### The volume per atom of Zr8Mo4CN3 (P-3m1) as a function of pressure: locating a target value

The aim here is to find the pressure at which the volume per atom of Zr8Mo4CN3 (P-3m1) comes to 15.358 Å³, within 0.060 Å³. Each step is an r2SCAN calculation run in the unnamed code. Calculations are available only at 0, 4, 8 and 16 GPa, so the answer has to be one of these settings.

The first run, at 0 GPa, gives 16.079 Å³. Because pressure lowers the volume per atom and the current value is too high, the search moves to 4 GPa. The result there is 15.720 Å³. From a straight line through the two latest points, the target should lie at roughly 8.0 GPa. A run at 8 GPa, the nearest setting to this, yields 15.393 Å³. That is close enough to 15.358 Å³, and the search stops after three runs.

For reference, the table below gathers all the runs, in the order in which they were made.

```
pressure (GPa)  volume per atom (Å³)
0                             16.079
4                             15.720
8                             15.393
```